The task is to bring the minimum direct gap of Al2SeS (single layer) to 1.83 eV, within 0.02 eV, by changing the biaxial strain in its plane. Each run is a revPBE calculation in GPAW. The atomic positions and cells had been relaxed with PBEsol before these runs. The choice is limited to 0, +1.5, +3 and +6 %. A run at a setting in between is not possible.

We begin with 0 % and obtain 2.22 eV. The first run used the setting at one end of the range, and its result was too high. Only settings on one side remain. The next run uses +1.5 % and gives 2.14 eV. We draw a straight line through the last two results. It meets the target near +7.3 %. We run at +6 %, the closest setting, and get 1.84 eV. This meets the target. The search is over after three runs.